# Mean nearest-neighbour distance of InBi2SbTe6 (Cm) as a function of share of Te replaced by Se

We want to know the share of Te replaced by Se at which InBi2SbTe6 (Cm) has a mean nearest-neighbour distance of 2.8512 Å, to within 0.0100 Å. The runs below were done with PET-OMat-S+D3(BJ) in UPET. Results can be looked up for the settings 0, 33.3, 50, 83.3 and 100 %, but not for any intermediate setting.

Starting at 0 %, we obtain 3.0197 Å. With the first run at the edge of the range and its value too high, there is just one direction left. We continue with 33.3 % and obtain 2.9297 Å. A straight line through the two latest points meets the target at roughly 62 %, so the next run is at the nearest available setting, 50 %. It yields 2.8713 Å. The step helped but did not reach the target, so we continue in the same direction to 83.3 %. The result is 2.8182 Å. Neither 50 % nor 83.3 %, which are adjacent settings, gives a result within the tolerance, although 2.8512 Å falls between their results. Of the two, 50 % is closer, with 2.8713 Å. A linear estimate places the crossing at about 63 %.

The runs described so far are summarised below, in the order in which they were made.

```
share replaced (%)	mean nearest-neighbour distance (Å)
0	3.0197
33.3	2.9297
50	2.8713
83.3	2.8182
```